Search among 14 films that contain silicon for a minimum direct gap of 3.1 eV, within 0.1 eV. Method: r2SCAN in VASP 6.6.1, one candidate per run. Previously calculated mean nearest-neighbour distances of the candidates are as follows.

| candidate | crystal structure | film | mean nearest-neighbour distance (Å) |
|---|---|---|---|
| SnSiO4(100) | Pmn2_1 | 8.9 Å | 1.804 |
| Cu2SiSeS2(010) | Imm2 | 5.5 Å | 2.173 |
| NbSiC2(11-20) | R3m | 6.4 Å | 1.886 |
| SiO2(110) | I-42d | 7.1 Å | 1.573 |
| ZnSiN2(11-20) | P3m1 | 7.6 Å | 1.760 |
| TiSiO4(010) | Cmmm | 12.6 Å | 1.802 |
| Si2Ge2SnC(11-20) | P3m1 | 3.8 Å | 2.112 |
| HfSiO4(010) | Cmmm | 16.4 Å | 1.842 |
| Si6GeC(010) | Cm | 3.7 Å | 2.046 |
| Si2GeN4(010) | P2_1/m | 5.9 Å | 1.683 |
| WSiC2(11-20) | R3m | 6.2 Å | 1.874 |
| Mg2Si(311) | antifluorite | 22.9 Å | 2.661 |
| ZrSiC2(10-10) | P6_3mc | 8.5 Å | 1.921 |
| Ge2SiN4(010) | P2_1/m | 7.6 Å | 1.735 |

For films that contain silicon, earlier results indicate that minimum direct gaps mostly fall as mean nearest-neighbour distances rise. Candidates are chosen accordingly.

Starting with ZrSiC2(10-10), the calculation gives 0.6 eV.

That is too low. Next comes a crystal with a smaller mean nearest-neighbour distance: SiO2(110), at 1.573 Å. It gives 4.3 eV.

By a linear estimate from the last two results, the target lies at about 1.686 Å in mean nearest-neighbour distance. Next is Si2GeN4(010) (1.683 Å): 2.0 eV.

In total, three runs were made. The wanted mean nearest-neighbour distance was expected between 1.573 Å and 1.683 Å, judging by the results and the rule that directed the search. The untried candidates all lie outside this range. The closest result belongs to Si2GeN4(010): 2.0 eV.